The question was which of these 10 crystals that contain ruthenium has a density of 15.537 g/cm³, give or take 0.200 g/cm³. I ran the candidates one by one with RPBE in SIESTA 5.4.2.

For guidance I used the mean atomic mass, which is known for all of them:

```json
[
  {"candidate": "ZrRuPb2O6 (P4mm)", "mean atomic mass (u)": 70.3},
  {"candidate": "NbCoIrRu (Pmmm)", "mean atomic mass (u)": 111.3},
  {"candidate": "TiRu (CsCl type)", "mean atomic mass (u)": 74.5},
  {"candidate": "TaCoIrRu (Pmmm)", "mean atomic mass (u)": 133.3},
  {"candidate": "AlRu (CsCl type)", "mean atomic mass (u)": 64.0},
  {"candidate": "RuMo (R-3m)", "mean atomic mass (u)": 98.5},
  {"candidate": "Nb2Ru3 (R-3m)", "mean atomic mass (u)": 97.8},
  {"candidate": "TiTaPtRu (Pmmm)", "mean atomic mass (u)": 131.2},
  {"candidate": "NbRu3 (Cu3Au type)", "mean atomic mass (u)": 99.0},
  {"candidate": "NiRu (R-3m)", "mean atomic mass (u)": 79.9}
]
```

For crystals that contain ruthenium, earlier results show a clear trend. A higher mean atomic mass usually means a higher density. So I picked candidates with that in mind.

I started with Nb2Ru3, which gave 10.258 g/cm³.

The result was below the target. So I went to a higher mean atomic mass and chose TaCoIrRu (133.3 u). That gave 15.479 g/cm³.

That matches 15.537 g/cm³ within the tolerance. This is the one. It took two runs.